# The thickness of a film with (110) faces at which MgO (rock salt) reaches a given ionisation energy

The runs below search for the thickness of a film with (110) faces that gives MgO (rock salt) an ionisation energy of 4.886 eV, allowing 0.010 eV either way. They were done with LAK in VASP 6.6.1. Structural relaxation was done beforehand with PBEsol, and the values here were calculated on those structures. Within this data set, results can only be looked up at 4.5, 7.4, 10.4 and 13.4 Å.

A first run is made at 4.5 Å. It gives 4.699 eV. The first run used a setting at one end of the available range, and its value came out too low. Only settings on one side of it remain, so the next run uses 10.4 Å. It gives 4.917 eV. The results at 4.5 Å and 10.4 Å enclose the target. The run at 7.4 Å, between them, gives 4.888 eV. This is within the tolerance, and the search ends after three runs.